For LiLa2RuO6 (P2_1/c) we search for the biaxial strain in the (010) plane that gives a mean nearest-neighbour distance of 2.0631 Å within 0.0006 Å. Each run is a PET-OMat-S calculation in UPET. Only -2.25, -1.5, -0.75 and 0 % are available as settings for a run.

Starting point: -2.25 %, which gives 2.0586 Å. The value so far is too low. Since stretching a crystal usually moves its atoms apart, the next setting to try is -1.5 %, which gives 2.0629 Å. This is close enough to the target of 2.0631 Å, and the search stops after two runs.